### Biaxial strain in the (0001) plane needed for a target volume per atom in AlInO3 (P6_3/mmc)

Task: find the biaxial strain in the (0001) plane at which the volume per atom of AlInO3 (P6_3/mmc) reaches 10.85 Å³, within 0.02 Å³. Calculations with PBEsol in GPAW. Runs are available only at -1.5, -0.75, 0, +0.75 and +1.5 %.

The first calculation, at +0.75 %, gives 11.04 Å³. Because stretching a crystal usually gives it more volume, a value that is too high calls for a step toward 0 %. Run at 0 %: 10.95 Å³. Estimate by straight line: -0.83 %. Next run at -0.75 %: 10.85 Å³. This is within the tolerance around the target of 10.85 Å³, so the search ends here after three runs.

Summary of all runs above, oldest first:

| strain (%) | volume per atom (Å³) |
|---|---|
| 0.75 | 11.04 |
| 0 | 10.95 |
| -0.75 | 10.85 |